At which biaxial strain in the (0001) plane does Al2AsP (R3m) have a band gap of 1.47 eV, within 0.01 eV? To find out, we run revPBE calculations in FLEUR MaX-R8.1 at several settings. The geometries were taken from an earlier relaxation with PBEsol, a method different from the one used here. Here the available settings are -1, -0.5, 0, +0.5 and +1 %, and results exist for no others.

The first run, at 0 %, gives 1.43 eV.

This is too low, and with a single run it is not clear which way to go, so a second run is made at +1 %. It gives 1.51 eV.

Drawing a straight line through the last two results, we expect the target near +0.50 %. We therefore run at +0.5 %, the closest available setting, and obtain 1.47 eV.

With this result inside the tolerance, the search is finished.